Here the search is over 13 crystals of space group R32 for a band gap of 2.772 eV, allowing 0.200 eV. The calculations are done one at a time with PBE in VASP. From earlier calculations, the volume per atom of each candidate is already known:

<table>
<tr><th>candidate</th><th>volume per atom (Å³)</th></tr>
<tr><td>Al3InO6</td><td>9.799</td></tr>
<tr><td>CeSc2PbO6</td><td>13.553</td></tr>
<tr><td>Li2NbBiO6</td><td>11.588</td></tr>
<tr><td>Zn5Sn</td><td>18.653</td></tr>
<tr><td>Ag3Au2Bi</td><td>19.914</td></tr>
<tr><td>CaZrAl2O6</td><td>10.119</td></tr>
<tr><td>Sc4Se3O3</td><td>17.495</td></tr>
<tr><td>YScAl2O6</td><td>10.046</td></tr>
<tr><td>Sr2SiCO6</td><td>15.844</td></tr>
<tr><td>ScGa3B4O12</td><td>9.666</td></tr>
<tr><td>NaNO3</td><td>13.470</td></tr>
<tr><td>Ca2SiCO6</td><td>13.580</td></tr>
<tr><td>Mg2SiCO6</td><td>10.431</td></tr>
</table>

In crystals of space group R32, the volume per atom and band gap have tended to move in opposite directions in earlier results: a larger volume per atom mostly means a smaller band gap. That guides the search. For the first calculation I took Sc4Se3O3. The result is 0.597 eV. That falls short, so the next candidate is NaNO3, with a smaller volume per atom of 13.470 Å³. Its result is 2.843 eV. So this is the one, and the search ends after two runs.